A maximum zone-centre phonon frequency without LO shift of 772.5 cm⁻¹, within 30.0 cm⁻¹, is sought among 13 crystals that contain lead. Candidates are calculated one after another with PBE in CP2K 2026.2.

For each candidate, the volume per atom was calculated earlier. These values appear below.

\begin{tabular}{lrr}
\hline
candidate & structure & volume per atom (Å³) \\
\hline
SiGe2Pb & P-4m2 & 27.3 \\
SnPb2Se3 & P-3m1 & 29.5 \\
Ge3Sn3Pb4 & Imm2 & 35.3 \\
SiPbO4 & I-4 & 19.1 \\
ZnPbSbP & Pmm2 & 29.4 \\
LiRePb2O6 & Fm-3m & 12.9 \\
Ba2HfPbO6 & Fm-3m & 15.7 \\
SrTi2PbO6 & I4mm & 12.9 \\
SnPbTe2 & R-3m & 34.5 \\
SiPb3 & R3m & 37.6 \\
CaPbPI & Pmm2 & 42.8 \\
SiGePb2 & R3m & 32.0 \\
Ba2HfPbO6 & P4/mmm & 15.7 \\
\hline
\end{tabular}

Earlier results for crystals that contain lead show that those with a larger volume per atom mostly have a lower maximum zone-centre phonon frequency without LO shift. This trend guided the choice of candidates.

The search starts with CaPbPI. The result is 277.3 cm⁻¹.

The result is too low. The next crystal, SiGe2Pb, has a smaller volume per atom of 27.3 Å³. It yields 338.9 cm⁻¹.

This falls short of the target. LiRePb2O6 is chosen next, since its volume per atom of 12.9 Å³ is smaller. The result is 794.2 cm⁻¹.

This crystal is the one sought. The search needed three runs in total.